At which pressure does the density of H2C5S2BrN2 (P2_1/c) reach 2.499 g/cm³, within 0.020 g/cm³? Calculations with r2SCAN+D3(BJ) in the unnamed code answer this. The data set covers 0, 1, 2, 3 and 4 GPa and no other settings.

Run 1 is at 0 GPa. The result is 2.162 g/cm³. The value so far is too low. Since pressure raises the density, the next run uses 1 GPa. It gives 2.314 g/cm³. A linear estimate places the target at about 2.2 GPa. So the next run is at 2 GPa, which gives 2.417 g/cm³. A straight line through the last two runs reaches the target at about 2.8 GPa. The nearest available setting is 3 GPa. It gives 2.504 g/cm³. This matches the target of 2.499 g/cm³ within the tolerance. The search stops after four runs.